**Picking a crystal from crystals that contain germanium by its effective electron mass**

Which of 8 crystals that contain germanium had an effective electron mass of 0.223 mₑ, within 0.010 mₑ? To find out, we calculated the effective electron mass of one candidate at a time, using PBEsol+D3 in SIESTA. Before these calculations, the crystal structures had been relaxed with r2SCAN. Earlier calculations had given us the minimum direct gap for each candidate. The table below lists them.

| candidate | minimum direct gap (eV) |
|---|---|
| SiGe2SnO8 (C2/m) | 1.709 |
| Mg2Ge2N3Cl3 (R3) | 1.675 |
| Ga2In2GeO8 (C2/m) | 1.422 |
| Zn2Ge2N3Cl3 (R3) | 1.140 |
| Ga8GeSnO16 (P-1) | 2.044 |
| Ga2GeS (I-42d) | 0.793 |
| Si3GeO8 (C2) | 4.857 |
| Hg2Ge2N3Cl3 (R3) | 0.379 |

Our choice was guided by earlier results for crystals that contain germanium. In those, a larger minimum direct gap had mostly come with a larger effective electron mass. We started with Hg2Ge2N3Cl3. Its effective electron mass was 0.119 mₑ. The result was below the target. We therefore picked Zn2Ge2N3Cl3, with a larger minimum direct gap of 1.140 eV, and got 0.211 mₑ. A straight line through the last two results put the target at a minimum direct gap of about 1.239 eV. Of the candidates left, Ga2In2GeO8 came nearest (1.422 eV), and it gave 0.229 mₑ. That was close enough, and we had found the crystal we were after.